At which pressure does the band gap of CrAl3O6 (R3) reach 5.363 eV, to within 0.004 eV? We answer this with HSE06 calculations in VASP. The structures used here come from an earlier relaxation with PBE. We can run the calculations at 0, 1.5, 3 and 6 GPa, and at no other settings.

We start at 3 GPa and obtain 5.404 eV. The value is above the target. Since one run gives no direction, we try 0 GPa next, which gives 5.362 eV. That meets the target: at 0 GPa, the result is 5.362 eV, after two runs in all.